**Which of the crystals of space group R3m that contain carbon meets a density target**

Aim: among 11 crystals of space group R3m that contain carbon, find one with a density of 8.00 g/cm³, within 0.10 g/cm³. Candidates are calculated one by one with PBEsol in the unnamed code. Candidates with their known mean atomic mass:

| candidate | mean atomic mass (u) |
|---|---|
| HfSi4C5 | 35 |
| Nb2AlC | 56 |
| TiVSiC | 35 |
| HfVSiC | 67 |
| TaSiC2 | 58 |
| Si3GePbC5 | 42 |
| ZrSi8SnC10 | 28 |
| TiTaCN | 64 |
| WSiC2 | 59 |
| ZrVSiC | 46 |
| TiNbMoC2 | 52 |

For crystals of space group R3m that contain carbon, mean atomic mass and density have mostly risen together in earlier results: a higher mean atomic mass, a higher density. Candidates are picked accordingly.

First candidate: WSiC2, with a density of 8.51 g/cm³.

A lower mean atomic mass should lower the result. Candidate Nb2AlC (56 u) gives 6.51 g/cm³.

From a linear estimate the target lies at a mean atomic mass of about 58 u. TaSiC2, with 58 u, comes nearest of those left and gives 7.97 g/cm³.

That matches the target within tolerance. The search ends with this crystal.